## In search of the right biaxial strain in the (001) plane: the volume per atom of LaYTaNbO8 (P2)

At which biaxial strain in the (001) plane does the volume per atom of LaYTaNbO8 (P2) reach 12.873 Å³, within 0.020 Å³? Calculations with PBEsol in Quantum ESPRESSO are used to answer this question. Within this study, a crystal can be computed at -0.75, 0, +0.75 and +1.5 % only.

At +0.75 %, the starting point, the calculation returns 12.920 Å³.

It is well established that stretching a crystal usually gives it more volume. As the current result was too high, the setting -0.75 % was the sensible next choice, and it returned 12.684 Å³.

With the target enclosed by the runs at -0.75 % and +0.75 %, the search continues at 0 % and obtains 12.802 Å³.

None of the available settings reproduces 12.873 Å³ within the tolerance. The two adjacent settings 0 % and +0.75 % give results on either side of it. The closest is +0.75 %, at 12.920 Å³, while a straight line drawn between the two results crosses the target at approximately +0.45 %.